### Which share of Si replaced by Ge gives the target volume per atom for Si (Ia-3)

The question was at which share of Si replaced by Ge the volume per atom of Si (Ia-3) reached 21.18 Å³, within 0.10 Å³. I answered it with calculations using r2SCAN in GPAW 26.7.0. I was limited to runs at 0, 12.5, 50, 87.5 and 100 %, so no intermediate settings were tried.

At 0 %, the first result was 18.42 Å³. The result from the first run, made at an end setting, was too low. Because no setting existed past that end, the search could only continue in one direction, and 12.5 % gave 18.73 Å³. Right direction, not far enough. The next run, further along at 50 %, gave 19.70 Å³. That moved in the right direction but fell short, so I went further, to 87.5 %, which gave 20.79 Å³. The step was in the right direction but too small. Going further to 100 % gave 21.18 Å³. The result was within the tolerance, which ended the search after five runs.